The aim is to find the biaxial strain in its plane at which the electron affinity of SnSe (single layer) reaches 3.48 eV, within 0.01 eV. Calculations with PBE in VASP answer this. The search is restricted to 0, +0.75, +1.5 and +2.25 %, since runs are possible at these settings alone.

The search begins at 0 %, which gives 3.42 eV. The first run was made at an extreme setting. Its result was too low. This left only the settings on one side as candidates. The next choice was +0.75 %, which gave 3.44 eV.

A linear estimate from the last two results points to about +2.25 %. The run at +2.25 %, the closest available setting, gives 3.52 eV. A linear estimate puts the target at roughly +1.50 %. The nearest setting, +1.5 %, gives 3.48 eV. This result lies within the tolerance, so the search ends here.